Which biaxial strain in the (001) plane gives Fe2Pd3Pt3 (P4mm) the wanted mean nearest-neighbour distance

Runs with PET-OMat-S in UPET were used to locate the biaxial strain in the (001) plane at which the mean nearest-neighbour distance of Fe2Pd3Pt3 (P4mm) equals 2.7483 Å to within 0.0006 Å. Only 0, +0.8, +1.6 and +2.4 % are available as settings for the runs.

A first calculation at +2.4 % returns 2.7399 Å. The first result, taken at the outermost setting, was under the target. The search can only move one way from there, so +1.6 % followed, giving 2.7433 Å. Still short of the target, though moving the right way. A run further on at +0.8 % gives 2.7466 Å. The last step helped but did not go far enough. At 0 %, further in the same direction, the result is 2.7494 Å. The target of 2.7483 Å lies between the results for the neighbouring settings 0 % and +0.8 %, but neither is within the tolerance. The closer one is 0 %, at 2.7494 Å. A straight line between the two results reaches the target at about +0.31 %.